**The band gap of crystals that contain selenium and the search for a target value**

The aim is to find which of 12 crystals that contain selenium has a band gap of 1.847 eV, within 0.100 eV. The band gap is calculated for one candidate at a time with HSE06 in VASP. Before these calculations, the structures were relaxed with a different method, r2SCAN. Each candidate's mean atomic mass is known in advance and is given in the following table.

<table>
<tr><th>candidate</th><th>structure</th><th>mean atomic mass (u)</th></tr>
<tr><td>Zn4TeSe2S</td><td>Cm</td><td>72.4</td></tr>
<tr><td>ZnCu2GeSe2S2</td><td>Fmm2</td><td>60.9</td></tr>
<tr><td>Ba5Se4S</td><td>Immm</td><td>103.5</td></tr>
<tr><td>Hg6Te3Se2S</td><td>P3m1</td><td>148.0</td></tr>
<tr><td>Mg3SeS2</td><td>P3m1</td><td>36.0</td></tr>
<tr><td>Cd3Te2Se</td><td>P-6m2</td><td>111.9</td></tr>
<tr><td>MgZnSeS</td><td>R3m</td><td>50.2</td></tr>
<tr><td>Mg3ZnSe2S2</td><td>C2</td><td>45.0</td></tr>
<tr><td>Ga2CuAgSe4</td><td>I-4</td><td>78.3</td></tr>
<tr><td>MgCd4Se5</td><td>I-4m2</td><td>86.9</td></tr>
<tr><td>HgSe</td><td>rock salt</td><td>139.8</td></tr>
<tr><td>MgZnSeS</td><td>Cc</td><td>50.2</td></tr>
</table>

For crystals that contain selenium, earlier results show that a higher mean atomic mass mostly goes with a smaller band gap, and the choice of candidates followed this trend.

The first calculation, for MgZnSeS (Cc), gives 3.401 eV. Since the value is too high, the next candidate is MgCd4Se5, with a higher mean atomic mass of 86.9 u. Its result is 1.847 eV. This crystal meets the target within the tolerance, which ended the search after two runs.